Which share of As replaced by P gives CaAs3 (C2/m) the wanted density

The aim is to find the share of As replaced by P at which CaAs3 (C2/m) has a density of 3.641 g/cm³, to within 0.100 g/cm³. Calculations use PET-OMAD-S in UPET 0.3.1. Only the settings 0, 16.7, 66.7, 83.3 and 100 % can be computed, and the search is restricted to them.

The search begins at 100 %, which gives 2.872 g/cm³. Run one was made at the edge of the available settings. Its value was too low, which leaves settings on one side only. Setting 83.3 % comes next and gives 3.257 g/cm³. A linear estimate from the last two runs puts the target near 67 %. We run at 66.7 %, the closest available setting, and obtain 3.622 g/cm³. With this, the target is met and the search is complete.